**A search for a given electron affinity among films with (11-20) faces**

Task: among 10 films with (11-20) faces, find one with an electron affinity of 3.34 eV, within 0.08 eV. Each candidate is calculated separately with revPBE in GPAW. Structures were not relaxed with the method used here but earlier, with PBEsol.

From earlier calculations, the band gap is already known for each candidate:

| candidate | crystal structure | film | band gap (eV) |
|---|---|---|---|
| Pb2SeS(11-20) | R-3m | 4.3 Å | 1.69 |
| BN(11-20) | wurtzite | 5.1 Å | 3.98 |
| Ga2InSbP2(11-20) | P3m1 | 6.1 Å | 0.26 |
| CdSiP2(11-20) | R3m | 7.8 Å | 0.53 |
| Al2GaP3(11-20) | P3m1 | 5.8 Å | 0.44 |
| Zn2TeS(11-20) | R3m | 8.1 Å | 2.00 |
| VInC2(11-20) | R3m | 8.5 Å | 0.18 |
| AlN(11-20) | wurtzite | 9.4 Å | 3.09 |
| ZnHgS2(11-20) | P3m1 | 7.9 Å | 1.69 |
| Zn4SeS3(11-20) | P3m1 | 9.6 Å | 2.51 |

For films with (11-20) faces, the band gap and the electron affinity mostly move in opposite directions in earlier results, with a larger band gap going with a smaller electron affinity. The choice below follows this. The search begins with VInC2(11-20), whose electron affinity is 3.74 eV. The result is too high, so the search moves to a larger band gap. For Al2GaP3(11-20), with 0.44 eV, the value is 4.96 eV. Against the rule of thumb, Al2GaP3(11-20) takes the result further from the target. Clearly band gap is not the only factor, and the search continues. With the value above the target, AlN(11-20) is chosen for its larger band gap of 3.09 eV. It yields 2.62 eV. Drawing a straight line through the last two results gives a band gap of about 2.27 eV. The closest remaining candidate is Zn4SeS3(11-20), at 2.51 eV, which gives 3.38 eV. Since the result lies within the tolerance, the search is over and this crystal is the one sought.